Using CHGNet 0.3.0 in the chgnet package, we look for the strain along [111] under uniaxial stress at which the uniaxial stress of GeFe2O4 (spinel) comes to -1.6 GPa, with a tolerance of 0.2 GPa. The calculations are possible at -1.6, -0.8, +0.8 and +1.6 % and at no other setting.

We start at +1.6 % and obtain 1.5 GPa.
So far the result is too high. We know that more stretching needs more tensile stress. This points to -0.8 %, which yields -0.8 GPa.
The last two runs suggest, by a straight line, that the target lies at about -1.63 %. We therefore run at -1.6 %, the closest available choice, and get -1.6 GPa.
Since the value is within the tolerance, the search ends.